Finding a target maximum zone-centre phonon frequency without LO shift among crystals of space group P-3m1

Among 11 crystals of space group P-3m1, which one comes to a maximum zone-centre phonon frequency without LO shift of 683 cm⁻¹, within 20 cm⁻¹? To find out, PET-MAD-S 1.6 calculations are run in UPET, one crystal at a time.

Here are the volumes per atom of all candidates, taken from earlier calculations.

```
candidate   volume per atom (Å³)
BaSn2Sb2                   35.50
InBi2N3                    15.18
InAu3Bi4                   27.12
Mg3As2                     21.15
MgZnO2                      9.51
TiAlMoC                    13.58
Zr3Mo3C2N4                 11.69
CsTlI2                     50.25
Mg3Bi2                     27.95
Mg3Sb2                     26.10
Mg3P2                      19.39
```

Among crystals of space group P-3m1, a larger volume per atom has mostly gone with a lower maximum zone-centre phonon frequency without LO shift in earlier results. The search uses this to pick candidates.

1. For BaSn2Sb2, the first candidate, the result is 134 cm⁻¹.
2. That is below the target, so the next candidate has a smaller volume per atom: MgZnO2, at 9.51 Å³. It gives 670 cm⁻¹.

Since this lies within the tolerance, the search ends with this crystal.